At which biaxial strain in the (010) plane does the volume per atom of Cd2TeS (Cm) reach 30.148 Å³? A deviation of 0.050 Å³ is allowed. The runs use PBEsol in VASP 6.6.1. The settings at which a calculation may be performed are restricted to 0, +1, +2 and +3 %.

A first calculation at 0 % gives 29.179 Å³. So far the result was too low. It is known that stretching a crystal usually gives it more volume. That pointed to +1 % as the next setting. The run gave 29.485 Å³. Draw a straight line through the last two results. It meets the target near +3.2 %. The closest setting is +3 %, which gives 30.129 Å³. The value is close enough to the target. No further runs are needed.